Which of the crystals of space group P-62m reaches a target elastic constant C13

We search among 12 crystals of space group P-62m for one with an elastic constant C13 of 98.3 GPa within 3.0 GPa, computing one candidate at a time with MACE-MPA-0 in MACE.

We take the mean nearest-neighbour distance of each candidate from earlier calculations and collect it in the table below.

| candidate | mean nearest-neighbour distance (Å) |
|---|---|
| Ni2As | 2.37 |
| Ti3Co3Si2Ge | 2.42 |
| Zr3Al3Cu2Rh | 2.63 |
| Ta2VN3 | 1.99 |
| NbGaP | 2.59 |
| Ga2Ni6B | 2.26 |
| Nb6As5P | 2.58 |
| LaInAu | 3.04 |
| TiNiGe | 2.47 |
| Ti3Co3Si2Pb | 2.39 |
| Fe6Ge2C | 2.25 |
| Ti3Co3Si2Sn | 2.40 |

Among crystals of space group P-62m, a larger mean nearest-neighbour distance has mostly gone together with a lower elastic constant C13 in earlier results, and the search makes use of this.

We start with Nb6As5P. The calculation gives 122.4 GPa. The result lies above the target. We move to a larger mean nearest-neighbour distance and choose Zr3Al3Cu2Rh (2.63 Å), which yields 94.0 GPa. Too low. Next comes NbGaP, with a smaller mean nearest-neighbour distance of 2.59 Å. We obtain 98.7 GPa. The value meets the target of 98.3 GPa within the tolerance, so this crystal is the one we want.